Among 8 single layers, the task is to find one with an electron affinity of 4.1 eV, within 0.1 eV. Candidates were run with rSCAN in VASP 6.6.1, one by one. Below, each candidate is listed with its band gap as found in earlier calculations.

| candidate | band gap (eV) |
|---|---|
| AlAs | 1.975 |
| WMoSe4 | 1.561 |
| BiSb3Te3Se3 | 0.716 |
| PbI2 | 2.879 |
| WMoSe2S2 | 1.677 |
| CuBr | 2.012 |
| CuI | 2.593 |
| CuCl | 1.960 |

For single layers, previous calculations suggest a simple rule: where the band gap is larger, the electron affinity is mostly smaller. The next candidate is picked accordingly. Starting with PbI2, the calculated electron affinity is 3.9 eV. That is too low, so a crystal with a smaller band gap comes next: CuI, with a band gap of 2.593 eV. It gives 2.4 eV. With CuI the value went the wrong way, contrary to the rule of thumb. Clearly the band gap does not decide everything, and the search goes on. Since the value is too low, the next candidate should have a smaller band gap. That is BiSb3Te3Se3, at 0.716 eV, and it yields 4.7 eV. The result lies above the target. We therefore moved to a larger band gap and tried WMoSe2S2 (1.677 eV), which gives 4.1 eV. That settles it. This crystal is the one looked for, after four runs in total.